Search over share of Sr replaced by Ca for the volume per atom of Sr (fcc)

Calculations with PBE in VASP 6.6.1 were used to find the share of Sr replaced by Ca at which the volume per atom of Sr (fcc) came to 45.09 Å³, to within 0.60 Å³. Runs were available for 0, 37.5, 62.5, 75 and 100 %, and only for these.

The search began at 37.5 %, which gave 49.85 Å³. The value was above the target. With one run only the direction was unknown, so 0 % was tried next, giving 54.71 Å³. A straight line through the last two runs reached the target at about 74 %. The nearest available setting was 75 %, which gave 45.16 Å³. The result lay within the tolerance of the target, so no further runs were made.